At which pressure does the lattice parameter a of Si4Sn3C (Pm) reach 5.7904 Å, within 0.0020 Å? Calculations with SevenNet-0 in SevenNet answer this. Runs are possible only at 0, 0.5, 1 and 2 GPa.

The first run is at 0 GPa. It gives 5.8135 Å. So far the value is too high. Since pressure usually shortens the lattice parameters, we move to 0.5 GPa. The result is 5.8011 Å. From the last two runs, a straight line puts the target at about 0.93 GPa. The nearest setting is 1 GPa. There we get 5.7902 Å. The result is close enough to 5.7904 Å. The search ends after three runs.